The question here is the biaxial strain in the (0001) plane at which Mg2SiGeO6 (R3) attains a minimum direct gap of 5.002 eV, within 0.050 eV, and it is answered by calculations with PBEsol in Quantum ESPRESSO. Runs could be performed at -2, -1, 0, +1 and +2 % and at no other settings.

The first run, at 0 %, gives 4.807 eV. With the result too low and no direction yet known, a second run is made at -2 %, giving 5.130 eV. On a straight line through the two latest results, the target falls at about -1.2 %, and the run at -1 %, the nearest available setting, gives 4.976 eV. The result falls within the tolerance, which concluded the search.